Screening crystals that contain sulfur by longitudinal speed of sound

Which of 12 crystals that contain sulfur has a longitudinal speed of sound of 3.15 km/s, within 0.10 km/s? Candidates are calculated one at a time with PBE using VASP 6.6.1.

The table below gives the known mean atomic mass of every candidate.

| candidate | mean atomic mass (u) |
|---|---|
| Zn5TeSe3S (Imm2) | 72.35 |
| MgZnCd2Se2S2 (Fmm2) | 67.07 |
| Mg6Te3Se2S (P-62m) | 59.89 |
| Mg3SO2 (P-3m1) | 22.83 |
| LuS (rock salt) | 103.52 |
| SnPb2SeS2 (P3m1) | 112.70 |
| Zn5CdSeS5 (P3m1) | 56.55 |
| Mg2Hg2SeS3 (P3m1) | 78.12 |
| ZnCd2S3 (I-4m2) | 64.40 |
| AuPS4 (I-4) | 59.36 |
| Zn4SO3 (P-43m) | 42.70 |
| Pb4SeS3 (Pm-3m) | 125.49 |

For crystals that contain sulfur, earlier data link mean atomic mass and longitudinal speed of sound in opposite directions. A higher mean atomic mass mostly comes with a lower longitudinal speed of sound. The search follows this link. Candidate one is Zn5TeSe3S. Its calculated longitudinal speed of sound is 4.26 km/s. This lies above the target. Next is SnPb2SeS2, whose mean atomic mass is higher, at 112.70 u. Its result is 3.21 km/s. The search is complete after two runs. This crystal meets the target.